Finding the strain along [001] under uniaxial stress that gives NbAlO4 (Cmmm) a chosen minimum direct gap

The question here is at which strain along [001] under uniaxial stress the minimum direct gap of NbAlO4 (Cmmm) comes to 1.46 eV, to within 0.01 eV. Calculations with LDA in ABINIT 10.8.3 are used to find it. Only the following settings can be computed: 0, +1, +2 and +3 %.

We begin at 0 %, which gives 1.40 eV. Since the first run sat at an extreme setting and gave too low a value, only one direction is left to search. The next run used +2 %. It gave 1.50 eV.

A straight line through the last two runs reaches the target at about +1.2 %. The nearest setting available is +1 %, which gives 1.46 eV. With this, the target of 1.46 eV is met within the tolerance, and we stop.